A search over films that contain tellurium for a set density of states near the Fermi level

The task is to find, among 14 films that contain tellurium, a crystal whose density of states near the Fermi level is 0.76 states/eV per atom. A deviation of 0.02 states/eV per atom is allowed. The calculations use PBEsol in GPAW, one crystal after another. Start with what is known. Earlier calculations give the following mean nearest-neighbour distances for the candidates.

| candidate | crystal structure | film | mean nearest-neighbour distance (Å) |
|---|---|---|---|
| AuBiTe4(100) | P2/m | 17.6 Å | 2.800 |
| InTe(001) | rock salt | 18.5 Å | 3.041 |
| AgInTe2(11-20) | R-3m | 8.4 Å | 2.813 |
| PdTe(10-10) | NiAs type | 3.6 Å | 2.681 |
| SnTe2(001) | Pa-3 | 11.2 Å | 2.854 |
| AuGe2SbTe5(11-20) | P3m1 | 6.4 Å | 2.716 |
| CdSnTe2(11-20) | R-3m | 6.5 Å | 2.900 |
| CuTe(110) | rock salt | 3.8 Å | 2.540 |
| ZnNiAs2Te2(100) | Pmn2_1 | 6.5 Å | 2.416 |
| CrCdTe2(010) | R3m | 6.7 Å | 2.661 |
| MnTe(110) | rock salt | 9.9 Å | 2.721 |
| CdGeTe2(100) | – | 12 Å, Cd at the surface | 2.873 |
| ZrWTe8(110) | P422 | 18.3 Å | 2.812 |
| CoCuTe4(001) | P2_1/c | 6.3 Å | 2.520 |

Earlier results for films that contain tellurium show that those with a larger mean nearest-neighbour distance mostly have a lower density of states near the Fermi level. We use this to choose the next candidate.

For AgInTe2(11-20), the first candidate, we get 0.34 states/eV per atom. The result lies below the target. So we turn to CoCuTe4(001), which has a smaller mean nearest-neighbour distance of 2.520 Å. Its value is 0.60 states/eV per atom. We are too low. A crystal with a smaller mean nearest-neighbour distance should help. ZnNiAs2Te2(100) has 2.416 Å and gives 0.75 states/eV per atom. So this is the crystal we wanted. The search took three runs.